Target: Fermi velocity of 5.30 ×10⁵ m/s for NbSe2 (CdI2 type), within 0.02 ×10⁵ m/s. Setting to vary: biaxial strain in the (0001) plane. Calculations with LDA in Elk 10.4.9. Crystal structures: relaxed with PBE+D3(BJ) first. The values here were calculated on those. We can compute at -1.5, -1, -0.5 and 0 % and at no other settings.

First calculation at -1 % gives 5.43 ×10⁵ m/s. Over the target. A second setting is needed, 0 %. Result is 5.17 ×10⁵ m/s. By a straight line through the last two points, the target lies at about -0.50 %. The run at -0.5 %, the closest setting available, gives 5.31 ×10⁵ m/s. The result is within the tolerance. The search is finished after three runs.